From 10 crystals of space group Cmmm, a crystal is to be identified whose band gap is 4.07 eV, within 0.20 eV. The band gap is obtained one candidate at a time from r2SCAN calculations in Quantum ESPRESSO 7.5. The crystal structures had been relaxed with PBE before these calculations. The mean atomic mass is known for every candidate and is given in the following table.

```
candidate  mean atomic mass (u)
Ca3MgF8                    24.7
HfTi3O8                    37.5
Nb2O5                      38.0
Ca3ZnF8                    28.1
TaMo                      138.4
MgZnCl4                    38.6
TaAlO4                     45.3
MgZnBr4                    68.2
Ni3Pd                      70.6
MgZnF4                     27.6
```

Among crystals of space group Cmmm, the band gap has in earlier results mostly fallen as the mean atomic mass rises, and the search is guided accordingly. Starting with MgZnF4, the calculated band gap is 5.80 eV. As the value exceeds the target, the next candidate should have a higher mean atomic mass. This is MgZnCl4, at 38.6 u, which gives 3.98 eV. The search is thus complete: this crystal meets the requirement within the tolerance.